Finding the biaxial strain in the (0001) plane at which W2Mo2Te5Se3 (P3m1) reaches a given density

The density of W2Mo2Te5Se3 (P3m1) depends on the biaxial strain in the (0001) plane. We seek the setting that gives 8.253 g/cm³, within 0.020 g/cm³, using calculations with rev-vdW-DF2 in VASP. Calculations are available only at the following settings: -1.6, -0.8, 0, +0.8 and +1.6 %.

At 0 %, the initial run gives 8.460 g/cm³.

As the value found so far is too high and stretching a crystal usually lowers its density, the search continues with +1.6 %. The result at this setting is 8.258 g/cm³.

The result is within the tolerance, so the target of 8.253 g/cm³ is met and no further runs are needed.